Calculations with HSEsol in VASP are used to identify, among 12 crystals of space group C222, a crystal with a band gap of 1.08 eV, within 0.20 eV. Candidates are taken one at a time. These calculations used structures relaxed in advance with PBEsol. For each candidate, the mean atomic mass is known in advance. The values are:

```json
[
  {"candidate": "Zr2HfTiS8", "mean atomic mass (u)": 55.4},
  {"candidate": "ZrHfTi2O8", "mean atomic mass (u)": 41.1},
  {"candidate": "ZrSi2O6", "mean atomic mass (u)": 27.0},
  {"candidate": "Zr2HfGeS8", "mean atomic mass (u)": 57.5},
  {"candidate": "Zr2HfTiO8", "mean atomic mass (u)": 44.7},
  {"candidate": "WMo2Si6", "mean atomic mass (u)": 60.5},
  {"candidate": "Hf2TiO6", "mean atomic mass (u)": 55.6},
  {"candidate": "ZrHfSn2O8", "mean atomic mass (u)": 52.9},
  {"candidate": "HfSi2O6", "mean atomic mass (u)": 36.7},
  {"candidate": "Si2SnO6", "mean atomic mass (u)": 30.1},
  {"candidate": "ZrHfTiSnO8", "mean atomic mass (u)": 47.0},
  {"candidate": "Ti2GeO6", "mean atomic mass (u)": 29.4}
]
```

Previous results for crystals of space group C222 show mean atomic mass and band gap varying in opposite directions in most cases, those with a higher mean atomic mass having a smaller band gap. This was used to direct the search.

The first candidate is Si2SnO6, with a calculated band gap of 5.09 eV.

The value exceeds the target. The next candidate therefore has a higher mean atomic mass: ZrHfSn2O8, at 52.9 u, which gives 4.81 eV.

Since the result is too high, WMo2Si6 is chosen next for its higher mean atomic mass of 60.5 u. Its calculated value is 0.42 eV.

By a straight line through the last two points, the target corresponds to a mean atomic mass of about 59.4 u. Zr2HfGeS8, with 57.5 u, is the closest of the remaining crystals and gives 1.14 eV.

This crystal is therefore the one sought.